Screening crystals of space group R3m for a crystal with a given minimum direct gap

The question here is which of 12 crystals of space group R3m has a minimum direct gap of 0.84 eV, within 0.07 eV. The minimum direct gap is calculated with PBEsol in VASP, one candidate at a time.

The table below lists the formation energy of each candidate, taken from earlier calculations.

```json
[
  {"candidate": "YAgSO", "formation energy (eV/atom)": -1.7727},
  {"candidate": "ScInO3", "formation energy (eV/atom)": -2.5787},
  {"candidate": "TaRuCN", "formation energy (eV/atom)": -0.3775},
  {"candidate": "Al2GaInBN5", "formation energy (eV/atom)": -0.6894},
  {"candidate": "Zn4PbSeS4", "formation energy (eV/atom)": -0.6381},
  {"candidate": "ScAlO3", "formation energy (eV/atom)": -3.3539},
  {"candidate": "Si3Ge11", "formation energy (eV/atom)": 0.0094},
  {"candidate": "Al4GaP5", "formation energy (eV/atom)": -0.5388},
  {"candidate": "KIO3", "formation energy (eV/atom)": -1.1045},
  {"candidate": "ScGaO3", "formation energy (eV/atom)": -2.5433},
  {"candidate": "MgZnCd2Se4", "formation energy (eV/atom)": -0.7329},
  {"candidate": "Mg2Cd2HgS5", "formation energy (eV/atom)": -0.8429}
]
```

Earlier results help here. Among crystals of space group R3m, those whose formation energy is higher mostly have a minimum direct gap that is smaller, and this guides the choice.

We begin with TaRuCN, which gives 0.44 eV.

That falls short, so a crystal with a lower formation energy is next. For MgZnCd2Se4, with a formation energy of −0.7329 eV/atom, we find 0.89 eV.

This is the crystal that was sought, so the search ends here.